### Exercise: the biaxial strain in the (010) plane that gives Hf3C2N (C2/m) a chosen density

Problem: for Hf3C2N (C2/m), which biaxial strain in the (010) plane brings the density to 12.6 g/cm³ within 0.1 g/cm³? Each trial is an r2SCAN calculation in VASP. The available settings are limited to 0, +0.75, +1.5 and +2.25 %.

The first run, at 0 %, gives 13.1 g/cm³. The value is too high. We know that stretching a crystal usually lowers its density, so +1.5 % is the setting to try, and it yields 12.8 g/cm³.

A straight line through the last two runs reaches the target at about +2.50 %. The nearest available setting is +2.25 %, which gives 12.6 g/cm³. This matches 12.6 g/cm³ within the tolerance, which ends the search.